A crystal with a Fermi velocity of 4.93 ×10⁵ m/s (tolerance 0.20 ×10⁵ m/s) is sought among 9 crystals that contain tellurium. Each candidate is calculated in turn, using LDA in FLEUR MaX-R8.1. Relaxation of the structures had been done with r2SCAN in advance.

The candidates are listed with their known mean atomic masses:

| candidate | mean atomic mass (u) |
|---|---|
| HgPtTeSe (P4/mmm) | 150.56 |
| GaSnTe2 (P4/mmm) | 110.91 |
| AsTe (P6_3/mmc) | 101.26 |
| PdTe2 (CdI2 type) | 120.54 |
| CdTe (rock salt) | 120.00 |
| Cd2TeS (R-3m) | 96.12 |
| AsTe (rock salt) | 101.26 |
| ZnPtTeSe (P4/mmm) | 116.76 |
| BeTe (NiAs type) | 68.31 |

The selection was guided by earlier results for crystals that contain tellurium, according to which those with a higher mean atomic mass mostly have a higher Fermi velocity.

First run, CdTe: Fermi velocity 5.71 ×10⁵ m/s. This is too high, so a crystal with a lower mean atomic mass is taken next: ZnPtTeSe, with 116.76 u. It gives 9.44 ×10⁵ m/s. The result for ZnPtTeSe moved away from the target, against the rule of thumb. The mean atomic mass is therefore not all that counts. The search is continued. To bring the value down, Cd2TeS is calculated (mean atomic mass 96.12 u, lower): 4.83 ×10⁵ m/s. This result meets the target of 4.93 ×10⁵ m/s, so the crystal sought has been found, after three runs.